## Searching among crystals of space group I-42d for a chosen maximum zone-centre phonon frequency without LO shift

One at a time, 9 crystals of space group I-42d are examined with LDA in VASP to find a crystal whose maximum zone-centre phonon frequency without LO shift comes to 799.6 cm⁻¹, within 30.0 cm⁻¹. Earlier calculations provide the mean nearest-neighbour distance of each candidate, as listed below.

```
candidate  mean nearest-neighbour distance (Å)
AgGaS2                                  2.3199
CuPN2                                   1.7449
BePbN2                                  1.8794
MgSiAs2                                 2.4100
AlAgTe2                                 2.6428
GeS2                                    2.2192
SiS2                                    2.1320
SnS2                                    2.4016
AgPN2                                   1.8085
```

In crystals of space group I-42d, as earlier calculations show, a larger mean nearest-neighbour distance mostly coincides with a lower maximum zone-centre phonon frequency without LO shift. The search takes this tendency as its guide. The first candidate is AgGaS2, whose maximum zone-centre phonon frequency without LO shift comes out as 361.7 cm⁻¹. With the value below the target, AgPN2 is chosen for its smaller mean nearest-neighbour distance of 1.8085 Å. Its result is 1074.3 cm⁻¹. The result exceeds the target, and the search turns to a larger mean nearest-neighbour distance. The choice is GeS2, at 2.2192 Å, which yields 399.5 cm⁻¹. Linear estimation gives a mean nearest-neighbour distance of about 1.9757 Å for the target. Among the candidates left, BePbN2 lies nearest at 1.8794 Å, and its result is 664.2 cm⁻¹. The search ends without a candidate to propose. Its guiding rule and the values computed so far narrow the mean nearest-neighbour distance of the desired crystal to the range from 1.8085 Å to 1.8794 Å, and no candidate left untried falls inside it. Of the crystals examined, BePbN2 came closest, at 664.2 cm⁻¹.